The aim is to find the thickness of a film with (0001) faces giving BeF2 (P3_121) an electron affinity of 2.618 eV, accurate to 0.020 eV. Each run is an LDA calculation in GPAW. Structures were not relaxed in these runs but taken from a prior relaxation with r2SCAN. The runs are restricted to 5.3, 7, 8.8 and 10.6 Å. No other settings can be used.

We start at 5.3 Å, which gives 2.131 eV. With the first run at the end of the available range and its result too low, the search can only move one way. Next is 8.8 Å, which gives 2.570 eV. That was a move in the right direction, though not far enough, so we go on to 10.6 Å, which gives 2.630 eV. That is within the tolerance, and the search is complete.

For reference, all runs are set out here in chronological order.

| thickness (Å) | electron affinity (eV) |
|---|---|
| 5.3 | 2.131 |
| 8.8 | 2.570 |
| 10.6 | 2.630 |